In this section I look for the biaxial strain in the (001) plane that brings the volume per atom of NiPt7 (P2/m) to 14.48 Å³, within 0.02 Å³, with calculations done in LAMMPS 22 Jul 2025 at the MEAM level. Only the settings -2, -1, 0, +1 and +2 % were available for the runs.

I started with a run at 0 %, which gives 14.59 Å³. It is known that stretching a crystal usually gives it more volume. As the current value was too high, this pointed towards −2 %, and that run returned 14.37 Å³.

A straight line through the last two runs reaches the target at about −1.0 %, so the next run was made at the nearest available setting, −1 %, which gives 14.47 Å³. This meets the target of 14.48 Å³ within the tolerance, which brought the search to an end.